Matching a target ionisation energy within a set of films with (100) faces

We search 12 films with (100) faces for one with an ionisation energy of 5.8 eV to within 0.1 eV, running PBEsol calculations in CP2K 2026.2 one candidate at a time. The geometries used here come from an earlier relaxation with PBE.

The table below lists the band gap for every candidate, taken from earlier calculations.

| candidate | crystal structure | film | band gap (eV) |
|---|---|---|---|
| Cs2Se3(100) | Cmc2_1 | 4.1 Å | 1.4 |
| NaTaO3(100) | Cmcm | 3.6 Å | 3.0 |
| SiO2(100) | I4_1/amd | 5.3 Å | 4.0 |
| GaAlN2(100) | Pca2_1 | 11.0 Å | 2.1 |
| LaCuSeO(100) | P4/nmm | 8.1 Å | 1.4 |
| ZrO2(100) | P4_2/nmc | 7.2 Å | 3.6 |
| Na3PSe4(100) | P-42_1c | 11.1 Å | 1.4 |
| MgSiO3(100) | C2/m | 12.6 Å | 4.3 |
| HfTiO4(100) | C2/m | 10.3 Å | 2.3 |
| Si4GeSn(100) | Imm2 | 8.1 Å, H-capped | 0.9 |
| ZrHfO4(100) | P2_1 | 15.3 Å | 3.5 |
| BaSrZrHfO6(100) | I-4 | 5.9 Å | 3.6 |

For films with (100) faces, earlier results suggest a simple guide: a larger band gap usually comes with a higher ionisation energy.

For ZrO2(100), the first candidate, we obtain 6.1 eV.

Too high. We move to NaTaO3(100), whose band gap is smaller at 3.0 eV, and get 6.5 eV.

The rule of thumb does not hold for NaTaO3(100), whose result moved away from the target. Other factors besides the band gap matter, so we carry on. With the result above the target, the next choice is HfTiO4(100), which has a smaller band gap of 2.3 eV. Its result is 6.1 eV.

The last two results, joined by a straight line, call for a band gap of about 1.8 eV. We take GaAlN2(100), the nearest remaining match at 2.1 eV, and get 5.8 eV.

That matches the target of 5.8 eV, so this is the crystal we were looking for, found after four runs.